## HfSe2 (CdI2 type): adjusting the pressure to reach a given lattice parameter a

The task is to find the pressure at which HfSe2 (CdI2 type) has a lattice parameter a of 3.6708 Å, to within 0.0040 Å, using calculations with vdW-DF-cx in VASP. The set of possible settings is fixed: runs can be made at 0, 1, 2, 3 and 4 GPa, but not at any other value.

As a starting point we take 0 GPa, and the result is 3.7113 Å.

Our current result is too high, and we know that pressure usually shortens the lattice parameters. This tells us which side of the range to search, and the next run, with 1 GPa, gives 3.6914 Å.

Fitting a straight line through the last two runs, we expect the target at about 2.0 GPa, so the next run is at 2 GPa, the nearest possible setting. It gives 3.6728 Å.

That is close enough to the target of 3.6708 Å, and the search stops after three runs.